To find a crystal among 12 crystals of space group I4mm that contain copper whose volume per atom equals 13.035 Å³ within 0.300 Å³, we calculated the volume per atom candidate by candidate using PBE in SIESTA.

The mean atomic mass of each candidate is already known and is listed in the following table.

```
candidate    mean atomic mass (u)
TiNiCu                       56.7
AlCuRu                       63.9
InCu2AuSn2                  112.7
Cu2AuPdSn2                  111.3
InCu2Au2Bi                  140.8
InCu2Au2Sn                  125.8
CuAgSn                       96.7
AlIn3Ni2Cu2                  77.0
TiAlCu                       46.1
Cu2AgAuSn2                  111.6
AlCuPtRu2                    97.5
BaZrCuO4                     50.9
```

Earlier results for crystals of space group I4mm that contain copper show that those with a higher mean atomic mass mostly also have a larger volume per atom, and this trend guided the choice among the candidates.

For the first candidate, AlCuRu, we obtain a volume per atom of 13.364 Å³. This is above the target, so we turned to a crystal with a lower mean atomic mass, namely TiNiCu (56.7 u), which gives 12.986 Å³. This crystal is therefore the one sought, and the search ended after two runs.